Which of 9 crystals that contain germanium has a band gap of 3.97 eV, within 0.10 eV? We calculate the band gap one candidate at a time with r2SCAN in GPAW. Structural relaxation was done beforehand, with PBEsol. The mean atomic mass of each candidate is already known and listed below:

```
candidate      structure  mean atomic mass (u)
SiGe5Sn2            Aem2                 78.58
TaGeSnC             P3m1                 96.08
Li4Ti2SiGeO10      P-4m2                 21.34
Si2GeN4              R3m                 26.40
GeSn                R-3m                 95.67
Sc2GeTe2Se2         Imm2                 82.24
TiGeO4              Cmmm                 30.75
MgZnGeO3            P3m1                 35.05
Ge7Sn               P3m1                 78.39
```

Earlier results for crystals that contain germanium show that those with a higher mean atomic mass mostly have a smaller band gap. We use this to guide the choice.

Candidate one: Si2GeN4. Result: 3.13 eV. The result is below the target, which points to a crystal with a lower mean atomic mass. For Li4Ti2SiGeO10, with a mean atomic mass of 21.34 u, the value obtained is 3.99 eV. With 3.99 eV, Li4Ti2SiGeO10 is close enough to 3.97 eV, and the search ends after two runs.